Of 12 films with (11-20) faces that contain phosphorus, one is sought whose electron affinity comes to 1.9 eV, within 0.1 eV. Each candidate is calculated in turn with PBE in GPAW. The table gives the mean nearest-neighbour distance of the candidates, known from earlier calculations.

```
candidate         crystal structure                    film  mean nearest-neighbour distance (Å)
In3AsP2(11-20)                 P3m1                   6.4 Å                                 2.58
In4BiSbP2(11-20)                  –  9 Å, Bi at the surface                                 2.64
In2SbP(11-20)                   R3m                   4.4 Å                                 2.60
Rb6AsP(11-20)                 P-6m2                   6.1 Å                                 3.46
BP(11-20)                      R-3m                   9.7 Å                                 1.83
AlIn2As2P(11-20)               P3m1                   6.3 Å                                 2.52
AlInAsP(11-20)                  R3m                   6.2 Å                                 2.45
YInP2(11-20)                   R-3m                   4.0 Å                                 2.58
In2AsP(11-20)                  P3m1                   6.4 Å                                 2.58
Pb2PF(11-20)                   R-3m                   4.2 Å                                 2.46
K4ZnP2(11-20)                  R-3m                   8.5 Å                                 2.78
ZnSnAsP(11-20)                  R3m                   4.1 Å                                 2.44
```

Earlier results for films with (11-20) faces that contain phosphorus show that those with a larger mean nearest-neighbour distance mostly have a smaller electron affinity. This guides the choice among the candidates. The search starts with AlInAsP(11-20), which gives 4.7 eV. This is too high, so the next candidate has a larger mean nearest-neighbour distance: K4ZnP2(11-20), at 2.78 Å. It gives 2.5 eV. To lower the result, a crystal with a larger mean nearest-neighbour distance is taken: Rb6AsP(11-20) (3.46 Å). Its result is 1.9 eV. This is the crystal that was looked for, and the search stops here.